Searching crystals that contain phosphorus for a target formation energy

This section searches 16 crystals that contain phosphorus for a formation energy of −0.528 eV/atom within 0.020 eV/atom. Each candidate is calculated in turn with PET-OMAD-S+D3(BJ) in UPET. The table below collects the volume per atom of every candidate from earlier calculations.

\begin{tabular}{lr}
\hline
candidate & volume per atom (Å³) \\
\hline
NaPTeSe (P3m1) & 29.41 \\
Ga3AsP2 (Imm2) & 20.31 \\
InP (wurtzite) & 24.68 \\
AlGaInP3 (P1) & 21.29 \\
Al2Ga4P3N3 (C222) & 14.66 \\
Zn2SiGeP4 (I-4) & 18.67 \\
CaMgPb2P4 (I-4) & 27.23 \\
MgCdPI (P3m1) & 28.78 \\
Al2In2SbAs2P (P1) & 25.20 \\
Al4AsP3 (P-43m) & 20.50 \\
In6Sb2AsP3 (P31m) & 27.80 \\
Al4GaP5 (Cm) & 19.88 \\
AlGa7In4As6P6 (P1) & 22.43 \\
Al2In5As6P (Imm2) & 25.42 \\
AlBPN (P-6m2) & 13.76 \\
AlGeP (P3m1) & 20.69 \\
\hline
\end{tabular}

For crystals that contain phosphorus, earlier results link a larger volume per atom to a mostly higher formation energy, and the search relies on this link.

1. Our first calculation, for NaPTeSe, gives a formation energy of −0.005 eV/atom.
2. The value exceeds the target, so we move to Al2Ga4P3N3, whose volume per atom of 14.66 Å³ is smaller. It gives −0.540 eV/atom.

This crystal is the one the search looks for, so it ends here.